Exercise: tuning the mean nearest-neighbour distance of Ge2BiSb3Te8 (Pm) through the biaxial strain in the (001) plane

Our target is a mean nearest-neighbour distance of 2.989 Å for Ge2BiSb3Te8 (Pm), with a tolerance of 0.002 Å. The quantity to vary is the biaxial strain in the (001) plane. Calculations are done with rev-vdW-DF2 in VASP. The calculations are limited to the settings -0.75, 0, +0.75 and +1.5 %.

We begin at 0 %. The result is 2.984 Å. We have a value that is too low. It is known that stretching a crystal usually moves its atoms apart. That points the search toward +1.5 %. With +1.5 % we obtain 3.000 Å.

From the last two points, a straight line predicts the target at roughly +0.47 %. We choose +0.75 %, which is closest. The result is 2.992 Å. The settings 0 % and +0.75 % are neighbours. The target 2.989 Å lies between their results. Neither result is within the tolerance, however. The closer of the two is +0.75 %, with 2.992 Å. A straight line between the two results reaches the target at about +0.47 %.